Suppose we want a crystal with a band gap of 0.523 eV, give or take 0.100 eV, among 14 crystals that contain oxygen. We calculate the band gap of the candidates one by one with TPSS, using VASP. The table below lists the formation energy for each candidate, taken from earlier calculations.

| candidate | structure | formation energy (eV/atom) |
|---|---|---|
| Sc2GaInO6 | R3 | -2.655 |
| Hf2N2O | P-3m1 | -2.144 |
| ScPb2BiO6 | Amm2 | -1.656 |
| InWO4 | Cmmm | -1.766 |
| BaCaSn2O6 | Amm2 | -2.237 |
| HfO2 | Pbca | -3.573 |
| SrTiO3 | R-3c | -3.232 |
| WO3 | P4/nmm | -2.068 |
| Ta2O5 | Cmmm | -2.820 |
| PbZrO3 | cubic perovskite | -2.502 |
| Ba2HfTiO6 | Fm-3m | -3.296 |
| ZrGeO4 | P-4m2 | -2.352 |
| ZrHfTi6O16 | Pmmm | -3.142 |
| SiGeO4 | Cmmm | -2.198 |

Among crystals that contain oxygen, earlier results show that the band gap is mostly smaller when the formation energy is higher. This guided which candidate we tried. We start with Ta2O5. Its band gap is 2.200 eV. That lies above the target, so we move to WO3, which has a higher formation energy of -2.068 eV/atom. The calculation gives 0.507 eV. So this is the crystal that was sought, and the search ends at this point.